Among 8 crystals that contain aluminium, we look for one with a band gap of 3.7 eV ± 0.2 eV. Candidates are calculated one by one with LDA in the unnamed code. Each candidate's volume per atom is already available from earlier calculations, as shown here.

| candidate | structure | volume per atom (Å³) |
|---|---|---|
| ScAl3N4 | Cm | 11.05 |
| Al2Ga3N5 | P3m1 | 10.72 |
| GaAlAs2 | P-4m2 | 22.14 |
| Al2SiO5 | Pnnm | 10.46 |
| AlOs | R3m | 13.47 |
| AlN | rock salt | 8.06 |
| Al3Cu | Cu3Au type | 14.32 |
| AlAs | zinc blende | 22.29 |

In earlier results on crystals that contain aluminium, the band gap was mostly smaller for those with a larger volume per atom. This trend guides the choice. The first calculation, for AlOs, gives a band gap of 0.0 eV. This is too low, so the next candidate has a smaller volume per atom: AlN, at 8.06 Å³. It gives 4.7 eV. The last two results, joined by a straight line, point to a volume per atom of roughly 9.21 Å³. Among those left, Al2SiO5 is closest at 10.46 Å³, and its result is 5.0 eV. Contrary to what its volume per atom suggests, the value for Al2SiO5 moved away from the target. Factors other than the volume per atom matter, and the search goes on. To bring the value down, the next choice has a larger volume per atom: ScAl3N4, with 11.05 Å³, giving 3.8 eV. This crystal is the match, and the search concludes.